Which biaxial strain in the (0001) plane gives Sn2SeS3 (R-3m) the mean nearest-neighbour distance we want

So for Sn2SeS3 (R-3m), we're looking for the biaxial strain in the (0001) plane where the mean nearest-neighbour distance comes out at 2.5945 Å, within 0.0010 Å. The runs are SCAN+rVV10, done in VASP. Runs are possible at -2.4, -1.2, 0, +1.2 and +2.4 %. That's the full list.

Let's begin at 0 %. We get 2.5979 Å.

The last value was too high. We know stretching a crystal usually moves its atoms apart. That tells us the side to search. -2.4 % is next, and it gives 2.5829 Å.

We know it's between -2.4 % and 0 %. Try -1.2 %. That gives 2.5908 Å.

No setting hits the target. 2.5945 Å falls between the results of -1.2 % and 0 %, which are neighbours. Both miss the tolerance. 0 % comes closest, at 2.5979 Å. Drawing a line between them, we would hit the target near -0.6 %.